### Search for a target Drude plasma energy among crystals that contain cobalt

Which of 10 crystals that contain cobalt has a Drude plasma energy of 6.184 eV, within 0.070 eV? To answer this, the Drude plasma energy is calculated for one candidate at a time with PBE in VASP. Known from earlier calculations, the Fermi velocity of the candidates is as follows.

```
candidate  structure  mean Fermi velocity (×10⁵ m/s)
Co2NiPd         Pmmm                           2.620
CoNiPt2         Pmmm                           3.048
Co2NiPt         Cmmm                           3.123
CoCu          P4/nmm                           3.494
FeCoPt2        I-4m2                           2.811
CoRh            P3m1                           2.835
AlCoCuPt        P4mm                           2.741
TiAl2Co         P3m1                           1.749
Co2NiIr         Pmm2                           2.629
CoAs       NiAs type                           4.491
```

Earlier results for crystals that contain cobalt show that those with a higher Fermi velocity mostly have a higher Drude plasma energy, and this guides the choice.

For the first candidate, Co2NiIr, the Drude plasma energy comes out as 4.984 eV.

Because the last result is too low, Co2NiPt is chosen next for its higher Fermi velocity, 3.123 ×10⁵ m/s. It yields 6.148 eV.

With this value inside the tolerance, the search is complete after two runs.